This search looked for the pressure that brought the Drude plasma energy of MnNiSb (half-Heusler) to 5.373 eV, with a tolerance of 0.030 eV, using PBEsol in VASP 6.6.1. Calculations could be carried out only at 0, 5, 10, 15 and 20 GPa.

The first run, at 20 GPa, gave 5.745 eV.

A value that was too high came from the first run, which had used the setting at the end of the range. The search therefore continued with 10 GPa on the only side left, and this run gave 5.481 eV.

A linear estimate from the last two runs put the target at about 5.9 GPa, so the next run was made at the nearest available setting, 5 GPa. It gave 5.354 eV.

This value was accepted as within the tolerance, which ended the search.